**Screening crystals that contain aluminium for a target Debye temperature**

Using PET-MAD-S 1.6 in UPET, I calculate the Debye temperature of 11 crystals that contain aluminium one at a time until one reaches 178.3 K within 20.0 K. For every candidate, the mean atomic mass is known in advance and given below.

| candidate | structure | mean atomic mass (u) |
|---|---|---|
| Mg2AlIn | P2/m | 47.60 |
| Al2CuIr | P4/mmm | 77.43 |
| Al3Ga3Ag2 | P-4m2 | 63.23 |
| Sc2Al3InN6 | C2/m | 30.81 |
| Al3B2Sb3As2 | R3m | 61.77 |
| TaVAl6 | P4/mmm | 49.22 |
| Al3Ga2As5 | R3m | 59.50 |
| Al4RuOs | Pmc2_1 | 66.54 |
| Al5Ga3Sb4As4 | Cm | 70.68 |
| Al2Pb | Immm | 87.05 |
| TiAl2Rh | P3m1 | 51.19 |

The choice follows what earlier results show for crystals that contain aluminium, namely that the Debye temperature tends to fall as the mean atomic mass rises. My first run is for TiAl2Rh, and the result is 450.7 K. Above the target. A crystal with a higher mean atomic mass comes next, Al5Ga3Sb4As4 with 70.68 u, giving 298.1 K. A linear estimate from the last two results gives a mean atomic mass of roughly 85.98 u. The closest remaining candidate is Al2Pb (87.05 u), which yields 166.2 K. This is the crystal I was looking for, so the search ends here.